# Determination of the strain along [001] under uniaxial stress that sets the volume per atom of Mg2Si (antifluorite)

At which strain along [001] under uniaxial stress does the volume per atom of Mg2Si (antifluorite) come to 21.926 Å³, to within 0.030 Å³? Calculations with PBE in ABINIT are used to find out. Calculations are available only at the following settings: -1.5, 0, +1.5 and +3 %.

At -1.5 %, the calculated value is 21.263 Å³. Given that the present value is too low and that stretching a crystal usually gives it more volume, the appropriate next setting is +1.5 %. It gives 21.692 Å³.

The linear estimate is +3.1 %. The next run is therefore at +3 %, and it gives 21.915 Å³. The result is within the tolerance, so no further runs are needed. Total: three runs.